The runs below search 8 crystals of space group Cmc2_1 for one whose band gap is 7.311 eV, allowing 0.200 eV either way. Each run covers one candidate and uses HSE06@PBE in GPAW. Before these calculations, all structures were relaxed with a different method, r2SCAN+D3(BJ).

For every candidate, the mean atomic mass is already known. It is given in the following table.

| candidate | mean atomic mass (u) |
|---|---|
| ZrGeTe4 | 112 |
| H2O | 6 |
| BrF3 | 34 |
| HBr | 40 |
| HgI2 | 151 |
| HgBr2 | 120 |
| AlHO2 | 15 |
| HgCl2 | 90 |

Among crystals of space group Cmc2_1, earlier results suggest that the band gap mostly falls as the mean atomic mass rises. The search uses this to choose the next candidate.

1. The first candidate is HgI2, and its band gap comes out as 2.827 eV.
2. Too low, so the next choice is HBr, whose mean atomic mass is lower (40 u). The result is 5.874 eV.
3. To bring the result up, the search picks a crystal with a lower mean atomic mass: H2O (6 u). It gives 7.444 eV.

The search stops here, since this crystal is the one that was looked for.